Using RPBE+D4 in the unnamed code, we look for the strain along [0001] under uniaxial stress that gives Mg2ZnO3 (P-3m1) a band gap of 3.26 eV, within 0.01 eV. Only a discrete set of settings can be examined here, namely -3.6, -2.4, -1.2 and 0 %.

Starting at 0 %, we find 3.12 eV. The first run used a setting at one end of the available range, and its value came out too low. Only the settings on one side of it therefore remain, and the next is −2.4 %, which gives 3.26 eV. With this result inside the tolerance, the search is complete. It took two runs.